### What biaxial strain in the (0001) plane gives Sc4InN5 (R-3m) the density we want?

The aim is to find the biaxial strain in the (0001) plane that gives Sc4InN5 (R-3m) a density of 5.375 g/cm³, within 0.010 g/cm³. This is worked out with a series of calculations using PBEsol in VASP. Runs are possible at -1.5, -0.75, 0, +0.75 and +1.5 %, and at no other settings.

At 0 %, the first calculation comes out at 5.280 g/cm³. The value so far is too low. Since stretching a crystal usually lowers its density, the next setting to try is −0.75 %, which gives 5.340 g/cm³.

On a straight line through the last two points, the target sits at about −1.19 %. The closest setting available is −1.5 %, with a result of 5.401 g/cm³. The target of 5.375 g/cm³ turns out to lie in a gap between two neighbouring settings, −1.5 % and −0.75 %. Neither result is within the tolerance, so no setting qualifies. The closer one is −1.5 %, with 5.401 g/cm³, and a straight-line estimate between them places the target at about −1.18 %.